This section looks for the biaxial strain in the (11-20) plane that brings the density of Al2SbAs (R3m) to 4.126 g/cm³ within 0.008 g/cm³. Each run is an LDA calculation in SIESTA 5.4.2. Runs can only be done at the following settings: -1, 0, +1 and +2 %.

Our starting point is 0 %, with a result of 4.074 g/cm³. We know that stretching a crystal usually lowers its density. With the current value too low, that points towards −1 %, and the run there gives 4.130 g/cm³. This is within the tolerance of the target, so the search stops here.